We have 9 crystals that contain boron. We look for one with a minimum optical phonon frequency of 172.1 cm⁻¹, within 9.0 cm⁻¹. Each candidate is calculated separately with PBE, using CP2K. Earlier calculations give the mean nearest-neighbour distance of each candidate. They are listed below.

```json
[
  {"candidate": "GaBP2", "structure": "P3m1", "mean nearest-neighbour distance (Å)": 2.0930},
  {"candidate": "OsB2", "structure": "P6_3/mmc", "mean nearest-neighbour distance (Å)": 1.9756},
  {"candidate": "B2PN", "structure": "R3m", "mean nearest-neighbour distance (Å)": 1.6959},
  {"candidate": "AlGaBAs3", "structure": "P3m1", "mean nearest-neighbour distance (Å)": 2.2923},
  {"candidate": "YB2", "structure": "P6/mmm", "mean nearest-neighbour distance (Å)": 2.1751},
  {"candidate": "RuB2", "structure": "Pmmn", "mean nearest-neighbour distance (Å)": 1.9342},
  {"candidate": "AlBN2", "structure": "R3m", "mean nearest-neighbour distance (Å)": 1.6509},
  {"candidate": "InBP2", "structure": "P3m1", "mean nearest-neighbour distance (Å)": 2.1441},
  {"candidate": "AlBSbAs", "structure": "R3m", "mean nearest-neighbour distance (Å)": 2.2532}
]
```

What do earlier results tell us? For crystals that contain boron, the minimum optical phonon frequency is mostly lower when the mean nearest-neighbour distance is larger. We pick candidates with this in mind.

The search begins with AlBN2, which gives 305.8 cm⁻¹.

This is too high. So we pick a crystal with a larger mean nearest-neighbour distance: RuB2, with 1.9342 Å. It gives 132.1 cm⁻¹.

Too low. We move to a smaller mean nearest-neighbour distance and choose B2PN (1.6959 Å). This gives 301.2 cm⁻¹.

After three runs, the search ends without a match for 172.1 cm⁻¹. The mean nearest-neighbour distance we need lies between 1.6959 Å and 1.9342 Å. This follows from the results and the rule that guided the search. No untried candidate lies in that window. The closest value we found was 132.1 cm⁻¹, for RuB2.